Finding the wanted mean nearest-neighbour distance among crystals that contain aluminium

Using PW91 in GPAW, we calculate the mean nearest-neighbour distance of 9 crystals that contain aluminium one at a time until one lies within 0.0300 Å of 2.1651 Å. For guidance we use the mean atomic mass, which is known for all candidates:

| candidate | mean atomic mass (u) |
|---|---|
| Al2SbAs (Pmn2_1) | 63 |
| AlGa3P4 (Pmm2) | 45 |
| AlIn3As4 (P-43m) | 84 |
| RbAlO2 (Fd-3m) | 36 |
| AlCu (NiAs type) | 45 |
| TaAl3 (I4/mmm) | 65 |
| Lu2ScAlO6 (P4/mmm) | 52 |
| GaAlSb2 (P-4m2) | 85 |
| AlGa2N3 (P3m1) | 35 |

Within crystals that contain aluminium, earlier results show that the mean nearest-neighbour distance is mostly larger when the mean atomic mass is higher. Candidates are chosen with this in mind.

Starting with AlCu, we get 2.5156 Å. We need a lower value and therefore a lower mean atomic mass. The next candidate, AlGa2N3 (35 u), yields 1.9428 Å. Drawing a straight line through the last two results gives a mean atomic mass of about 39 u for the target. Next, then, is RbAlO2 (36 u), with 2.1631 Å. With this result the target of 2.1651 Å is met, and the search among the crystals is complete.